# Tuning the lattice parameter c of ZnTe (P6_422) by share of Zn replaced by Hg

The question is which share of Zn replaced by Hg brings the lattice parameter c of ZnTe (P6_422) to 9.690 Å, with a tolerance of 0.020 Å. It is answered with PBEsol calculations in the unnamed plane-wave code. Results can be obtained for 0, 3.7, 8.33 and 16.67 %, and for no setting in between or beyond.

A first run at 3.7 % yields 9.591 Å.

The result lies below the target. With only one run the trend is unknown, so 16.67 % is tried next and gives 9.741 Å.

A linear estimate based on the last two runs gives roughly 12.3 %. The next run uses 8.33 %, nearest to that, and yields 9.618 Å.

None of the available settings reaches 9.690 Å within the tolerance. The target lies between the results of the adjacent settings 8.33 % and 16.67 %, and 16.67 % is the closer of the two at 9.741 Å. Linear interpolation gives an estimate of about 13.2 %.